We sought, among 13 crystals of three elements, a crystal with an elastic constant C11 of 256.72 GPa to within 20.00 GPa. Candidates were calculated one after another with GFN1-xTB using tblite 0.8.0.

For each candidate, the volume per atom is already available from earlier calculations and is given in the table below.

| candidate | volume per atom (Å³) |
|---|---|
| AlGa2P3 (P3m1) | 22.11 |
| TiGe3C4 (P3m1) | 12.19 |
| Ga7As5P2 (R3m) | 23.53 |
| Al5AsP4 (I-4) | 21.44 |
| Ge5Sn2C (R3m) | 22.63 |
| Ga5In2As7 (R3m) | 24.43 |
| NbSi3C4 (P-4m2) | 11.95 |
| Ge5Sn4Pb (R3m) | 29.28 |
| Co3IrSi4 (R3) | 12.35 |
| LiZnC12 (P6/mmm) | 11.39 |
| LiMo3S6 (P-3m1) | 16.21 |
| SiGeC6 (P-4m2) | 8.42 |
| Al3AsP2 (P3m1) | 21.45 |

Earlier results for crystals of three elements show that those with a larger volume per atom mostly have a lower elastic constant C11. This trend was used to guide the choice among the candidates.

The calculation for LiMo3S6, taken first, gives 98.85 GPa. As the result falls short of the target, we turned to a crystal with a smaller volume per atom, namely LiZnC12 (11.39 Å³), which yields 706.27 GPa. The value lies above the target. The next candidate, Co3IrSi4, has a larger volume per atom of 12.35 Å³ and gives 261.64 GPa. With the tolerance met, this crystal is identified as the one sought.